### Searching crystals that contain lanthanum for a target formation energy

Among 10 crystals that contain lanthanum, the one with a formation energy of -0.8036 eV/atom, within 0.1000 eV/atom, is sought. The formation energy is calculated for one candidate at a time, with PBEsol in VASP.

The mean nearest-neighbour distance of each candidate is known from earlier calculations. The values are listed below.

```
candidate   structure  mean nearest-neighbour distance (Å)
BaLa2Cl8         C2/m                                2.889
LaH2           rutile                                2.235
LaCu4Pd           R3m                                2.612
La6TiVO12       P-62m                                2.103
LaScAlBiO6     P4_2/m                                2.025
BaLaPd4As4       C2/m                                2.669
LaAg5          P6/mmm                                2.851
LaYRh2As2        Pmm2                                2.636
BaLaCuBO5        P4bm                                1.852
LaYRu4Si4        Cmmm                                2.530
```

Earlier results are available for crystals that contain lanthanum. They show that those with a larger mean nearest-neighbour distance mostly have a higher formation energy, and the candidates are chosen accordingly. The first candidate is La6TiVO12. Its formation energy comes out as -3.1157 eV/atom. This is too low. So a crystal with a larger mean nearest-neighbour distance is taken next: LaAg5, with 2.851 Å. It gives -0.1591 eV/atom. From a straight line through the last two results, about 2.688 Å is expected for the mean nearest-neighbour distance. BaLaPd4As4 is nearest among those left, with 2.669 Å. It gives -0.8634 eV/atom. This crystal meets the requirement. The search is finished after three runs.